Crystals of four elements with a target elastic constant C11: a computational search

Among 14 crystals of four elements, we seek one with an elastic constant C11 of 344.69 GPa within 20.00 GPa. The elastic constant C11 is calculated for one candidate at a time with PET-OMat-S in UPET.

The following table gives the volume per atom of the candidates, taken from previous calculations.

| candidate | structure | volume per atom (Å³) |
|---|---|---|
| YSc4InN6 | P4mm | 12.38 |
| Cs3SbAsBr9 | P3m1 | 39.49 |
| ZrHfMoN3 | P3m1 | 11.32 |
| Nb2VSi5Ge | I4mm | 14.54 |
| AlGa2In2Sb5 | I-4m2 | 32.58 |
| Mn2GaFeC | P4/mmm | 10.90 |
| Ta2NbMo2C5 | I4/mmm | 10.95 |
| TaWMo2N2 | P4mm | 12.33 |
| NiCu4AgSn2 | R3m | 15.05 |
| ZrTiNbN3 | P3m1 | 10.91 |
| Ga4SbAs2P3 | R3m | 23.96 |
| TiAlWMo | P4mm | 15.89 |
| TaNbVC3 | P3m1 | 10.59 |
| TiAlCoPt | P4mm | 14.13 |

As earlier results for crystals of four elements show, candidates whose volume per atom is larger usually have an elastic constant C11 that is lower. The search is steered by this trend.

1. The search starts with TaWMo2N2, which gives 482.74 GPa.
2. The result being too high, the search proceeds to TiAlWMo, whose volume per atom of 15.89 Å³ is larger. It returns 267.04 GPa.
3. Drawing a straight line through the last two points, the target corresponds to a volume per atom near 14.61 Å³. Of those left, Nb2VSi5Ge is closest at 14.54 Å³, and its result is 208.81 GPa.
4. The result for Nb2VSi5Ge moved away from the target, contrary to the rule of thumb, indicating that the volume per atom is not the only factor. The search continues. With the result too low, YSc4InN6 is selected for its smaller volume per atom (12.38 Å³). Its calculated value is 364.50 GPa.

With this result, the desired crystal has been found after four runs in total.